Task: among 15 films that contain aluminium, find one with an electron affinity of 2.5 eV ± 0.1 eV. Each candidate is calculated separately with PBEsol in VASP 6.6.1. Previous calculations provide the mean nearest-neighbour distance for each candidate, shown in the table.

\begin{tabular}{lrrr}
\hline
candidate & crystal structure & film & mean nearest-neighbour distance (Å) \\
\hline
AlGa2SbAs2(010) & Imm2 & 8.3 Å & 2.4779 \\
Al2PN(11-20) & R3m & 3.5 Å & 1.9270 \\
Al2InPN2(11-20) & P3m1 & 6.9 Å & 1.9695 \\
AlAgS2(110) & I-42d & 4.0 Å & 2.2637 \\
Al2Ga3As5(100) & I-4m2 & 8.0 Å & 2.4368 \\
AlGaSbP(11-20) & – & 8 Å, Sb at the surface & 2.3901 \\
ScAl3N4(010) & Cm & 8.0 Å & 1.8697 \\
Al4GaP5(100) & Imm2 & 5.8 Å & 2.3399 \\
InAlN2(11-20) & – & 7 Å, Al at the surface & 1.8974 \\
AlIn3P4(11-20) & P3m1 & 6.1 Å & 2.4529 \\
ScAl2InO6(10-10) & P-3m1 & 5.6 Å & 1.8867 \\
ScAlO3(11-20) & R3m & 8.0 Å & 1.8709 \\
Al2Ga2InP5(100) & I-4m2 & 7.8 Å & 2.3568 \\
Al2InAs3(100) & I-4m2 & 6.2 Å & 2.4934 \\
ZnAlPS(11-20) & R3m & 13.4 Å & 2.3009 \\
\hline
\end{tabular}

Earlier results for films that contain aluminium show that those with a larger mean nearest-neighbour distance mostly have a larger electron affinity. This guides the choice of candidates. First run: AlGa2SbAs2(010), giving 4.1 eV. Since that is too high, Al2InPN2(11-20), with a smaller mean nearest-neighbour distance of 1.9695 Å, is next. Result: 4.5 eV. The result for Al2InPN2(11-20) moved away from the target, against the rule of thumb, so the mean nearest-neighbour distance is not all that matters. Since that is too high, ScAl3N4(010), with a smaller mean nearest-neighbour distance of 1.8697 Å, is next. Result: 2.5 eV. That is the crystal sought. Search complete after three runs.